For MoTe2 (single layer), the biaxial strain in its plane is varied until the calculated work function equals 4.63 eV within 0.01 eV. All runs use WC in SIESTA 5.4.2. Calculations are available only at the settings -1.6, -0.8, 0, +0.8 and +1.6 %.

The first run, at 0 %, gives 4.58 eV. This is too low. A single run does not show which way the setting should move, so a second run is made at +1.6 %. It gives 4.67 eV. The last two results, joined by a straight line, point to about +0.89 %. Since the nearest available setting is +0.8 %, the next run is made there. It gives 4.63 eV. This meets the target of 4.63 eV within the tolerance, and the search concludes after three runs.